Which of 10 films that contain sulfur has an electron affinity of 4.523 eV, within 0.040 eV? We calculate the electron affinity one candidate at a time with PBE in GPAW. Earlier calculations give the mean nearest-neighbour distance of each candidate, listed below.

```
candidate       crystal structure                   film  mean nearest-neighbour distance (Å)
Sn2PbS3(10-10)              P-3m1                 10.8 Å                               2.6977
V4GaS8(001)                 F-43m                  4.9 Å                               2.3011
Cd4SeS3(010)                   Cm                  8.5 Å                               2.5173
CdS(110)              zinc blende                 12.5 Å                               2.5154
CuInS2(11-20)                P3m1                  7.9 Å                               2.3380
Ge5S2O8(001)                    –  9 Å, S at the surface                               1.8171
In2SeS(100)                Pmn2_1                  8.2 Å                               2.5330
Cd2SeS(11-20)                P3m1                  8.6 Å                               2.5393
BaS(110)                rock salt                  6.8 Å                               3.1449
SnS(010)                     Pnma                  8.0 Å                               2.5608
```

Among films that contain sulfur, a larger mean nearest-neighbour distance has mostly gone with a smaller electron affinity in earlier results. We use this to pick candidates.

We start with Sn2PbS3(10-10), which gives 4.215 eV.

Since the value falls short, we try SnS(010), whose mean nearest-neighbour distance is smaller at 2.5608 Å. It gives 4.005 eV.

Against expectation, SnS(010) moved the result away from the target. The mean nearest-neighbour distance is clearly only part of the picture, and we continue. Since the value falls short, we try CuInS2(11-20), whose mean nearest-neighbour distance is smaller at 2.3380 Å. It gives 4.558 eV.

The search ends here, since this crystal is the one that matches 4.523 eV.